## Finding the biaxial strain in the (100) plane at which CaC2 (I4/mmm) reaches a given mean nearest-neighbour distance

At what biaxial strain in the (100) plane does the mean nearest-neighbour distance of CaC2 (I4/mmm) reach 1.7054 Å, to within 0.0010 Å? We answer this with calculations using PET-OMAD-S in UPET 0.3.1. The setting cannot be varied freely here, because results can be obtained at 0, +0.8, +1.6 and +2.4 % and at no other values.

A first calculation at 0 % yields 1.6868 Å.

So far the value is too low. Since stretching a crystal usually moves its atoms apart, the next setting should lie on the side that corrects this, and we therefore try +0.8 %, which gives 1.6958 Å.

If the last two results are joined by a straight line, the target falls at about +1.65 %. We calculate at +1.6 %, the available setting nearest to it, and get 1.7048 Å.

This is within the tolerance of the target, so the search ends here.

All of the runs described above appear in the following table, kept in their original order.

```
strain (%)	mean nearest-neighbour distance (Å)
0	1.6868
0.8	1.6958
1.6	1.7048
```